To find the biaxial strain in the (0001) plane that brings the volume per atom of GaAlN2 (P3m1) to 11.06 Å³ (within 0.03 Å³), a series of PBEsol calculations was run in VASP 6.6.1. Runs are available only at -2, -1, 0, +1 and +2 %.

Starting at 0 % yields 10.92 Å³. Current result: too low. It is known that stretching a crystal usually gives it more volume. That points to +2 %, which gives 11.24 Å³.

A straight line through the last two runs reaches the target at about +0.9 %. The nearest available setting is +1 %, which gives 11.08 Å³. The result meets the target (11.06 Å³) within tolerance. Search complete.